We search 10 crystals of space group P4/mmm for one with a Young's modulus of 35.1 GPa, within 2.0 GPa, and calculate each candidate in turn with PBE+D3 in CP2K. The table below lists the formation energy of each candidate from earlier calculations.

| candidate | formation energy (eV/atom) |
|---|---|
| NaLaPI | -1.38 |
| CaLi4Se2I2 | -1.45 |
| K2IBr | -1.87 |
| LiAgBrCl | -1.16 |
| GaAlN2 | -0.71 |
| Li4PbSe2I2 | -1.10 |
| Rb2IBr | -1.92 |
| SrLi4Se2I2 | -1.46 |
| Cs2IBr | -1.98 |
| K4HI3 | -1.30 |

We choose candidates using a trend from earlier results for crystals of space group P4/mmm: where the formation energy is higher, the Young's modulus is mostly higher.

Our first calculation, for K2IBr, yields 16.8 GPa. The result is too low. Next comes SrLi4Se2I2, whose formation energy is higher at -1.46 eV/atom, and it yields 29.7 GPa. Fitting a straight line to the last two results gives about -1.29 eV/atom for the formation energy. The closest candidate left is K4HI3 (-1.30 eV/atom), which yields 15.1 GPa. Contrary to the rule of thumb, the value for K4HI3 lies further off, so the formation energy is not the whole story. We need a higher result, so we take LiAgBrCl, with a higher formation energy of -1.16 eV/atom. The calculation gives 36.3 GPa. This crystal meets the target of 35.1 GPa, so the search ends after four runs.